### Screening films with (11-20) faces by ionisation energy

Task: which of 11 films with (11-20) faces has an ionisation energy of 5.5 eV, within 0.1 eV? We calculate the ionisation energy with HSE06 in VASP, one candidate at a time. We did not relax the structures with the same method. The relaxation was done before, with r2SCAN. Here is the band gap for each candidate, taken from earlier calculations.

| candidate | crystal structure | film | band gap (eV) |
|---|---|---|---|
| SrAlSnH(11-20) | P3m1 | 6.7 Å | 0.442 |
| MgHg2Te2S(11-20) | P3m1 | 4.5 Å | 2.499 |
| MgZn2Se3(11-20) | P3m1 | 6.1 Å | 3.203 |
| Zn2BeSe2S(11-20) | P3m1 | 7.6 Å | 3.587 |
| AlGa4Sb2As3(11-20) | R3m | 8.3 Å | 1.485 |
| LiTaO3(11-20) | R3c | 5.2 Å | 5.431 |
| HgCdTe2(11-20) | R3m | 9.4 Å | 1.617 |
| NaBiO3(11-20) | R-3 | 5.6 Å | 2.529 |
| AlGa2Sb2As(11-20) | P3m1 | 6.4 Å | 0.747 |
| Cs3K2AgSb2(11-20) | R-3m | 9.3 Å | 0.578 |
| MgO(11-20) | wurtzite | 5.0 Å | 4.196 |

Earlier results for films with (11-20) faces show a pattern. Those with a larger band gap mostly have a higher ionisation energy. This guides our choice.

The first candidate is NaBiO3(11-20). The calculation gives 7.8 eV. Too high. We move to a smaller band gap and choose SrAlSnH(11-20), whose band gap is 0.442 eV. The result is 4.1 eV. The linear estimate for the band gap is about 1.232 eV. No crystal left matches it exactly. AlGa4Sb2As3(11-20) comes closest with 1.485 eV and gives 5.2 eV. From the last two points, a straight line suggests a band gap near 1.769 eV. We take HgCdTe2(11-20), which has 1.617 eV. The result is 5.6 eV. The search ends here, after four runs. This is the crystal we looked for.